We search for the biaxial strain in the (001) plane at which the strain normal to the plane of Mg2ZnHgTe3S (Pmm2) reaches 1.319 % within 0.100 %, using PBEsol calculations in VASP. The available settings are limited to -1, -0.5, +0.5 and +1 %.

The first run, at -0.5 %, gives 0.689 %. So far the result is too low. From physics, a crystal that is stretched in a plane usually gets thinner across it. This points to -1 %, and the run gives 1.365 %.

The result meets the target of 1.319 % within the tolerance, so the search stops after two runs. We interpolate between the calculated points and find that exactly 1.319 % lies near -0.966 %.